Screening crystals that contain germanium by band gap

The question was which of 11 crystals that contain germanium has a band gap of 1.868 eV, within 0.200 eV. I calculated the band gap one candidate at a time with GLLB-SC in GPAW 26.7.0. For the geometries, I used structures relaxed with r2SCAN.

Here are the known values of the mean atomic mass for all the candidates.

```
candidate    structure  mean atomic mass (u)
Na2GeO3         Cmc2_1                    28
ZrSi3GeSnN8        R3m                    34
Ge3Te2Se         P-3m1                    92
GeC3O8              C2                    20
Si3GeO8           Pmmm                    24
Si3Ge               C2                    39
Ge2SnN4            R3m                    46
BaGe6N8           Imm2                    46
SiGeSnO6            P1                    35
Zr3Ge3N8            R3                    43
Ge2SnS3             Cm                    60
```

For crystals that contain germanium, previous results suggest that the mean atomic mass and the band gap mostly move in opposite directions. Candidates with a higher mean atomic mass should therefore have a smaller band gap, and I chose on that basis.

First up was Si3GeO8, with a result of 6.603 eV.

That is too high, so the next candidate needed a higher mean atomic mass: Ge2SnS3, with 60 u. It gave 0.508 eV.

Since the result was too low, I moved to a crystal with a lower mean atomic mass, Ge2SnN4 (46 u), and got 1.997 eV.

That matches the target of 1.868 eV, so the search among the crystals ended here after three runs.